The aim is to find, among 15 films with (110) faces, one with an ionisation energy of 4.915 eV, give or take 0.200 eV. Candidates are calculated one by one with PBEsol in VASP.

The table below shows each candidate's band gap, as found in earlier calculations.

\begin{tabular}{lrrr}
\hline
candidate & crystal structure & film & band gap (eV) \\
\hline
BaLi4P2(110) & I4\_1/amd & 8.2 Å & 0.208 \\
LiAlF4(110) & P-43m & 11.7 Å & 6.506 \\
Pb2SeS(110) & P2/m & 7.4 Å & 0.799 \\
TaBO4(110) & I4\_1/amd & 6.6 Å & 3.325 \\
Cs2HfCl6(110) & Fm-3m & 10.9 Å & 4.039 \\
Zr3Sn3Te2S10(110) & – & 8 Å, Te at the surface & 0.296 \\
WSiO4(110) & I4\_1md & 4.3 Å & 0.632 \\
InAgSe2(110) & I-42d & 8.6 Å & 1.060 \\
ZnSnP2(110) & I-42d & 7.9 Å & 0.630 \\
HfPtGe(110) & half-Heusler & 4.3 Å & 0.201 \\
MgSiAs2(110) & I-42d & 12.6 Å & 0.940 \\
Si(110) & diamond & 5.8 Å, H-capped & 1.382 \\
Rb2SiF6(110) & Fm-3m & 5.9 Å & 6.683 \\
YSc4InN6(110) & – & 9 Å, In at the surface & 0.396 \\
Al5In2N7(110) & – & 11 Å, In at the surface & 0.417 \\
\hline
\end{tabular}

Earlier results for films with (110) faces show that those with a larger band gap mostly have a higher ionisation energy, which helps guide the choice.

The first candidate is YSc4InN6(110), with an ionisation energy of 4.206 eV. Too low, so the next pick has a larger band gap. That is Si(110), at 1.382 eV, and it comes out at 4.832 eV. This crystal fits the target, and the search ends here.